The task is to find the biaxial strain in its plane at which MoSe2 (single layer) has an electron affinity of 4.122 eV, within 0.020 eV. The calculations use revPBE in Quantum ESPRESSO. Runs are possible only at 0, +1, +2 and +3 %.

The first run, at 0 %, gives 3.833 eV. At the extreme setting of the first run, the value is too low. This leaves settings on one side only. The search moves to +2 %. It gives 4.114 eV. This matches the target of 4.122 eV within the tolerance. The search stops here.